The question here is which of 9 crystals that contain fluorine has a band gap of 6.136 eV to within 0.200 eV. We calculate the band gap candidate by candidate with PBEsol+D3(BJ), using GPAW. Before the calculations reported here, each structure was relaxed with PBE. The mean atomic mass is already known for every candidate and is listed below.

| candidate | structure | mean atomic mass (u) |
|---|---|---|
| Cs2HF | R-3m | 71.5 |
| CsPbCl2F | Cmmm | 86.0 |
| Ga4As3F3 | C2 | 56.1 |
| BaSrF4 | Fd-3m | 50.2 |
| KAuF4 | I4/mcm | 52.0 |
| CdF2 | fluorite | 50.1 |
| KGaF4 | I4/mcm | 30.8 |
| KBe2BO3F2 | R32 | 17.1 |
| Sr3CaF8 | Pm-3m | 37.9 |

Earlier work on crystals that contain fluorine shows that their mean atomic mass and band gap mostly move in opposite directions: a higher mean atomic mass tends to mean a smaller band gap. This informs our choice.

The first candidate is KAuF4, with a band gap of 2.358 eV. Since the value is too low, the next candidate should have a lower mean atomic mass. We chose KBe2BO3F2, with 17.1 u, and found 5.955 eV. That result lies within the tolerance, which makes this crystal the one sought. The search took two runs in total.